Screening crystals that contain silicon by maximum zone-centre phonon frequency without LO shift

The aim is to find, among 10 crystals that contain silicon, one with a maximum zone-centre phonon frequency without LO shift of 587 cm⁻¹, within 20 cm⁻¹. Candidates are calculated one by one with rVV10 in the unnamed code.

Known values of the mean nearest-neighbour distance, from earlier calculations:

```
candidate              mean nearest-neighbour distance (Å)
SiS2 (CdI2 type)                                      2.34
ScSiTe3 (P-31m)                                       2.59
SiGeS4 (I4_1/a)                                       2.19
Cr2SiGeTe6 (R3)                                       2.60
ScSiSe3 (R-3)                                         2.40
SiPbTeC (R3m)                                         2.16
SiGeO4 (I4_1/a)                                       1.68
SiSbTe3 (R-3)                                         2.64
Zn2SiGeSe6 (R3)                                       2.45
SiH22C16Br6N2F2 (P-1)                                 1.32
```

The choice is guided by earlier results for crystals that contain silicon: where the mean nearest-neighbour distance is larger, the maximum zone-centre phonon frequency without LO shift is mostly lower.

The first candidate is ScSiSe3, with a maximum zone-centre phonon frequency without LO shift of 538 cm⁻¹. Below the target. SiS2 (CdI2 type) has a smaller mean nearest-neighbour distance, 2.34 Å, and gives 542 cm⁻¹. Since the value is too low, SiGeS4 is tried next for its smaller mean nearest-neighbour distance of 2.19 Å. It gives 560 cm⁻¹. Too low. Next comes SiPbTeC, with a smaller mean nearest-neighbour distance of 2.16 Å. Result: 886 cm⁻¹. The search for 587 cm⁻¹ ends without a match. Results so far and the search rule point to a mean nearest-neighbour distance between 2.16 Å and 2.19 Å. None of the remaining candidates lies there. Of all four runs, the one for SiGeS4 came closest, at 560 cm⁻¹.